Among 14 crystals that contain rhodium, the aim was to find one whose mean nearest-neighbour distance is 2.623 Å, give or take 0.020 Å. Each candidate was calculated in turn with LDA, using GPAW.

The mean atomic mass of every candidate is already known and is listed below.

| candidate | structure | mean atomic mass (u) |
|---|---|---|
| AuRh3 | Cu3Au type | 126.43 |
| Cu3Rh | Cmmm | 73.39 |
| NbAg2Rh | P4/mmm | 102.89 |
| ZrRh | CsCl type | 97.07 |
| MnCoRhGe | F-43m | 72.35 |
| CeRh3B | Pm-3m | 91.93 |
| AlCu3Rh2O6 | C2/m | 43.29 |
| AlAgRhRu | F-43m | 84.71 |
| ZnAlRh2 | P4/mmm | 74.55 |
| TiZnRh2 | Heusler | 79.77 |
| NiRh2 | P-3m1 | 88.17 |
| Al2Rh | antifluorite | 52.29 |
| LaRh3B | Pm-3m | 91.69 |
| ZnRh | CsCl type | 84.14 |

Past results for crystals that contain rhodium show the mean atomic mass and mean nearest-neighbour distance rising together for the most part, with a higher mean atomic mass generally meaning a larger mean nearest-neighbour distance. That shaped the order of the search. ZnAlRh2 was calculated first and gave a mean nearest-neighbour distance of 2.554 Å. Too low, so I moved to a crystal with a higher mean atomic mass, namely TiZnRh2 (79.77 u), which gave 2.586 Å. A straight line through the last two results puts the target at a mean atomic mass of about 85.81 u. Of those left, AlAgRhRu comes nearest with 84.71 u, and it gave 2.625 Å. This crystal fits the target, so no further candidates needed checking.